Among 14 crystals that contain tantalum, we looked for one with a density of 7.86 g/cm³, within 0.30 g/cm³. The density was calculated with PBE in VASP, candidate by candidate.

Each candidate came with a known mean atomic mass, shown below.

```
candidate  structure  mean atomic mass (u)
TaBr5         P6/mmm                    97
TaPtSe4        F-43m                   115
TaAl4           I4mm                    58
Ta4Ge         I4/mmm                   159
Ti2Ta           Immm                    92
Ta2NbN3         Immm                    83
TaAs       rock salt                   128
Ta3PbO        P4/mmm                   153
TiTa         WC type                   114
Ta2SiOF2      P4/mmm                    74
ScTa2         P6/mmm                   136
ZrTa2N4         P2/m                    73
NaTa3O2       P6/mmm                   100
TaSi2             Pm                    79
```

Earlier results for crystals that contain tantalum showed a pattern. Those with a higher mean atomic mass mostly had a higher density. This guided the choice.

1. A first calculation on NaTa3O2 gave a density of 11.14 g/cm³.
2. That was too high. So a crystal with a lower mean atomic mass came next: TaAl4, with 58 u. It gave 4.26 g/cm³.
3. The linear estimate gave a mean atomic mass of about 80 u. TaSi2, at 79 u, was the nearest candidate left. Its result was 7.96 g/cm³.

This was the one. It met the target of 7.86 g/cm³, and the search ended after three runs.